## Finding a target formation energy among crystals of four elements

Among 8 crystals of four elements, I looked for one with a formation energy of −2.2506 eV/atom to within 0.0800 eV/atom, running r2SCAN in VASP 6.6.1 on one candidate after the other.

The mean nearest-neighbour distance of each candidate is already known from earlier calculations:

```
candidate    structure  mean nearest-neighbour distance (Å)
Al4Co2RhRu      I4/mmm                                2.503
WSnTeSe3          C2/m                                2.609
TaAlPb2O6        Fm-3m                                2.105
ZrTiWC2            R3m                                2.166
Ti2SnPb3O9          Cm                                2.032
HfTiPb2O6       P4/mmm                                2.145
Mg6CdTe4Se3        R3m                                2.673
KNaAg4S3            Cm                                2.630
```

The choice follows a trend seen in earlier results for crystals of four elements: those with a larger mean nearest-neighbour distance mostly have a higher formation energy as well.

For WSnTeSe3, the first candidate, the result is −0.2612 eV/atom.

Too high. The next candidate is Ti2SnPb3O9, whose mean nearest-neighbour distance is smaller at 2.032 Å, and it gives −2.2525 eV/atom.

The value is acceptably close to −2.2506 eV/atom, which makes this crystal the answer.